Matching a wanted effective hole mass within single layers

Among 12 single layers, one with an effective hole mass of 2.17 mₑ, within 0.08 mₑ, is sought. Calculations use r2SCAN in the unnamed plane-wave code, for one candidate at a time.

The band gap of each candidate is known from earlier calculations. The values are listed below.

| candidate | band gap (eV) |
|---|---|
| Sn2BiPCl2 | 0.66 |
| PbSeO3 | 4.32 |
| ScBiSb2Se6 | 1.13 |
| Zr4BrN4Cl3 | 2.25 |
| Zr8IBrN8Cl6 | 2.24 |
| HfSe2 | 1.03 |
| CrClO | 1.64 |
| PbBi2Te4 | 1.32 |
| RbNbCl6 | 2.50 |
| Zr3HfS8 | 1.56 |
| LaTe2I2 | 1.35 |
| SiSnSe2S2 | 0.57 |

The choice follows a trend seen in earlier results for single layers. Those with a larger band gap mostly have a larger effective hole mass.

For Zr8IBrN8Cl6, the first candidate, the effective hole mass is 0.50 mₑ. This lies below the target. We therefore try PbSeO3, whose band gap is larger, at 4.32 eV. Its result is 2.13 mₑ. This is the crystal that was sought.